This search asks at which share of Ta replaced by Hf the density of TaC (rock salt) reaches 12.6 g/cm³, within 0.1 g/cm³. PET-OMat-S calculations in UPET answer it. Runs exist only at the following settings: 0, 33.3, 66.7 and 100 %.

A first run at 66.7 % returns 13.2 g/cm³. Since the value is too high and one run gives no direction, the next run goes to 100 %. It returns 12.6 g/cm³. This value falls within the tolerance of the target, so the search ends here after two runs.